## Search over biaxial strain in its plane for the target minimum direct gap of HfS3 (single layer)

The task is to determine the biaxial strain in its plane that brings the minimum direct gap of HfS3 (single layer) to 1.54 eV within 0.01 eV. All runs use r2SCAN in GPAW. Only the settings 0, +0.8, +1.6 and +2.4 % can be run.

At 0 %, the first result is 1.51 eV. Result of the first run, made at an extreme setting: too low. This leaves settings on one side only. +0.8 % is run next and gives 1.54 eV. This satisfies the tolerance, so no further runs are needed. Total: two runs.